### A survey of crystals that contain rubidium in pursuit of a target formation energy

The task is to find, among 16 crystals that contain rubidium, one whose formation energy equals -3.230 eV/atom to within 0.100 eV/atom. Candidates are calculated one after another with SevenNet-0, using SevenNet.

Each candidate's volume per atom is known from earlier work of this kind and is shown in the following table.

| candidate | volume per atom (Å³) |
|---|---|
| Rb2SiF6 (Fm-3m) | 17.7 |
| RbF (CsCl type) | 20.7 |
| ThRb2F6 (P-62m) | 18.1 |
| Rb3NaMg4F12 (Im-3m) | 13.7 |
| RbNa3Mg4F12 (Im-3m) | 12.8 |
| CsRbGeF6 (F-43m) | 20.2 |
| CsRbSn2Br6 (P4/mmm) | 40.6 |
| Rb3ScI6 (Fm-3m) | 52.2 |
| RbCaBr3 (cubic perovskite) | 37.8 |
| Rb2Ni3S4 (Fmmm) | 23.3 |
| Rb2PbSeSO6 (R-3m) | 19.2 |
| RbAlO2 (Pna2_1) | 16.2 |
| Rb2YAuCl6 (Fm-3m) | 31.3 |
| Rb3K3Cu2O2 (P-4m2) | 33.4 |
| RbFeNiAs2 (I-4m2) | 21.0 |
| RbCdBr3 (P6_3/mmc) | 35.5 |

In crystals that contain rubidium, as earlier calculations show, a larger volume per atom mostly coincides with a higher formation energy. The search takes this tendency as its guide.

The first calculation, for RbCdBr3, yields -1.348 eV/atom. Since the value is too high, the next candidate should have a smaller volume per atom. RbAlO2, with 16.2 Å³, gives -2.571 eV/atom. Too high, then. Moving to a smaller volume per atom leads to RbNa3Mg4F12 (12.8 Å³), for which the calculation returns -3.184 eV/atom. This crystal fulfils the requirement, and no further candidates need to be examined.